The search described here concerns the biaxial strain in the (10-10) plane at which the volume per atom of SiGe3 (R3m) attains 21.96 Å³, allowing a deviation of 0.05 Å³. It relies on calculations with Tersoff, run in LAMMPS. Only the settings -3, -2, -1 and 0 % are accessible to calculation.

The starting point is -3 %, which gives 20.98 Å³. The result so far is too low. The relation that stretching a crystal usually gives it more volume determines the side on which the search continues, and the calculation at -2 % yields 21.29 Å³. A linear estimate based on the last two results places the target near +0.2 %. The run is therefore made at 0 %, the closest available setting, and yields 21.94 Å³. This value lies within the tolerance, and the search concludes.